Which of the crystals of space group Imm2 that contain nitrogen has the wanted formation energy

The target is a formation energy of −0.352 eV/atom, within 0.060 eV/atom, among 11 crystals of space group Imm2 that contain nitrogen. Each candidate's formation energy is calculated in turn with PBEsol in VASP.

Previous calculations provide the volume per atom for all candidates, as follows:

| candidate | volume per atom (Å³) |
|---|---|
| Al2Ga3Sb4N | 24.1 |
| Ga5P3N2 | 16.2 |
| KNO2 | 18.4 |
| In7As3P3N | 24.8 |
| HfTi2CN2 | 10.3 |
| MgZnW2N4 | 9.7 |
| YSc3InN5 | 12.1 |
| Zr2NbCN2 | 11.6 |
| Ge3Sn3N8 | 11.6 |
| TaNb5N6 | 10.6 |
| GaIn2SbN2 | 18.8 |

Earlier results for crystals of space group Imm2 that contain nitrogen show that those with a larger volume per atom mostly have a higher formation energy. I used this to choose the candidates. First candidate: In7As3P3N, giving −0.100 eV/atom. The value is too high, so a smaller volume per atom is needed. Al2Ga3Sb4N, at 24.1 Å³, gives −0.010 eV/atom. Against the rule of thumb, Al2Ga3Sb4N moved the value away from the target. The volume per atom evidently does not decide alone. I continued from there. Since the value is too high, the next choice is GaIn2SbN2, whose volume per atom is smaller at 18.8 Å³. The result is 0.040 eV/atom. Contrary to expectation from volume per atom, the result for GaIn2SbN2 lies further from the target. The search continues with another candidate. Since the value is too high, the next choice is Ga5P3N2, whose volume per atom is smaller at 16.2 Å³. The result is −0.325 eV/atom. This crystal is the one being sought, so the search ends after four runs.